# Density of states near the Fermi level of crystals that contain lead: locating a target value

Which of the 10 crystals that contain lead has a density of states near the Fermi level of 0.61 states/eV per atom, within 0.02 states/eV per atom, is found by calculating candidates in turn with PBE+D3 in CP2K 2026.2. Known in advance for every candidate: the mean atomic mass.

```
candidate           mean atomic mass (u)
LiPb (CsCl type)                  107.07
LaPb3 (Cu3Au type)                190.13
Si2Ge3Pb2C (Pm)                    87.56
PbBi (CsCl type)                  208.09
SiPb3 (P3m1)                      162.42
Cu2SnPbTe4 (I-4)                  120.43
Li3Pb (Fm-3m)                      57.00
Li2SiPbO4 (Pmmm)                   39.15
Ge2SnPb (P3m1)                    117.79
La6ZnPbC2 (P4/mmm)                113.01
```

Among crystals that contain lead, a higher mean atomic mass has mostly gone with a higher density of states near the Fermi level in earlier results. The search uses this as a guide.

The search begins with Cu2SnPbTe4, which gives 0.51 states/eV per atom. The value is below the target. The next candidate, LaPb3, has a higher mean atomic mass of 190.13 u and yields 0.62 states/eV per atom. This crystal meets the target 0.61 states/eV per atom within the tolerance, so it is the one sought. The search ends after two runs.